To find a crystal among 16 crystals that contain germanium whose band gap equals 3.4 eV within 0.2 eV, we calculated the band gap candidate by candidate using HSE06 in PySCF 2.15.1. The structures entering the calculations were taken from an earlier relaxation with PBEsol.

Each candidate's mean atomic mass was known beforehand and is given in the table below.

| candidate | structure | mean atomic mass (u) |
|---|---|---|
| K2GePbO4 | C2 | 52.75 |
| Ge2TeS | Cm | 76.23 |
| SiGe | P-6m2 | 50.36 |
| K2GeSnO4 | C2 | 41.69 |
| Ge3Sn | P-6m2 | 84.15 |
| GeS | rock salt | 52.34 |
| TiNiGe | half-Heusler | 59.73 |
| SiGeO4 | Cmmm | 27.45 |
| CaGe2 | CdI2 type | 61.78 |
| Si3Ge | P-3m1 | 39.22 |
| GeSnTe2 | Cm | 111.63 |
| K2BaGeO4 | I-4 | 44.02 |
| SiGeS4 | I-4 | 38.16 |
| Ge3TeSeS | P3m1 | 76.09 |
| SiGe5 | P3m1 | 65.21 |
| GeSe2 | I-42d | 76.86 |

Since earlier results for crystals that contain germanium show that a smaller band gap is mostly found where the mean atomic mass is higher, the search was directed accordingly. The initial calculation, for TiNiGe, gives 0.9 eV. As the value lies below the target, the search continued with SiGeS4, which has a lower mean atomic mass of 38.16 u and gives 3.3 eV. Its value matches the target of 3.4 eV within the tolerance, so this is the crystal that was sought.